Using PBE in CP2K, we calculate the minimum direct gap of 12 crystals of four elements one by one until a value of 0.54 eV, within 0.06 eV, turns up. The crystal structures had been relaxed with rev-vdW-DF2 before these calculations.

Below, each candidate appears with its mean atomic mass, which is already known.

| candidate | structure | mean atomic mass (u) |
|---|---|---|
| YGe2SbTe5 | P3m1 | 110.44 |
| WMo2Se2S4 | P3m1 | 73.55 |
| TlAgTeO3 | Iba2 | 81.31 |
| HgWSO6 | P-42_1m | 56.94 |
| AgSbNCl | R3m | 69.77 |
| W3MoTe4Se4 | P3m1 | 122.81 |
| WSiGeO6 | P2 | 42.28 |
| ZrPtSnSe6 | R3 | 97.65 |
| ZnCdGe2O4 | Cm | 48.38 |
| WMoTe3S | P3m1 | 115.77 |
| W2Mo2Te5Se3 | P3m1 | 119.54 |
| GeSnTeSe | Pm | 99.48 |

The choice is guided by earlier results for crystals of four elements, where a higher mean atomic mass mostly went along with a smaller minimum direct gap.

The calculation for HgWSO6, our first candidate, gives a minimum direct gap of 1.77 eV. The last value is too high. A higher mean atomic mass points to GeSnTeSe, at 99.48 u, which gives 0.59 eV. The value is within the tolerance, so the search ends with this crystal after two runs.